At which biaxial strain in the (001) plane does the density of states near the Fermi level of Zr2Ni (I4/mcm) reach 1.123 states/eV per atom, within 0.006 states/eV per atom? We answer this with TPSS calculations in VASP 6.6.1. All calculations use structures relaxed beforehand with PBE. Only the settings -1.6, -0.8, 0, +0.8 and +1.6 % are available for runs.

The search begins at 0 %, with a result of 1.078 states/eV per atom.

This is too low, and one run does not show which way to move, so the second run goes to -1.6 %. It gives 1.026 states/eV per atom.

A straight line through the two latest results meets the target near +1.38 %, so the next run uses +1.6 % and returns 1.133 states/eV per atom.

Since the runs at 0 % and +1.6 % bracket the target, we try +0.8 % in between and obtain 1.104 states/eV per atom.

Both neighbouring settings, +0.8 % and +1.6 %, miss the tolerance, although their results lie on either side of the target of 1.123 states/eV per atom. Of the two, +1.6 % is closer, with 1.133 states/eV per atom. A linear estimate puts the target at about +1.32 %.